The aim is a Debye temperature of 362.3 K (within 8.0 K) among 13 crystals of space group Cm. PBEsol calculations in GPAW treat one candidate at a time.

Known values of mean atomic mass for all candidates are given in the following table.

```
candidate       mean atomic mass (u)
Si3Ge3SnC                      54.11
Al2InBiP2                      73.29
AlIn2Sb2P                      88.52
Al2InAsP2                      50.94
Cu4SiGeTe6                     93.37
Zn3Al3As2PS3                   46.17
AlGa3SbAs3                     72.83
Al2InSbP2                      58.75
Cu2HgSiTe3S                    96.33
Zn3Al3AsP2S3                   42.51
Si2GeO6                        24.98
In3SbAsP                       95.35
MgZn2Al3Sb3Te3                 82.01
```

For crystals of space group Cm, earlier results show that a higher mean atomic mass mostly goes with a lower Debye temperature. This trend guides the choice of the next candidate.

Starting with Si2GeO6 yields 828.4 K. Next is Cu4SiGeTe6, whose mean atomic mass of 93.37 u is higher. Its result is 226.1 K. Following a straight line through the last two results points to a mean atomic mass of roughly 77.90 u. The nearest candidate, MgZn2Al3Sb3Te3 with 82.01 u, gives 242.7 K. Next is Al2InSbP2, whose mean atomic mass of 58.75 u is lower. Its result is 339.1 K. Linear estimation from the latest pair suggests a mean atomic mass near 53.15 u, so Si3Ge3SnC (54.11 u) is next, yielding 435.1 K. Combining the completed calculations with the search criterion places the mean atomic mass of the sought crystal between 54.11 u and 58.75 u. None of the untested candidates lies within this window. Among the crystals computed so far, Al2InSbP2 came closest, with 339.1 K.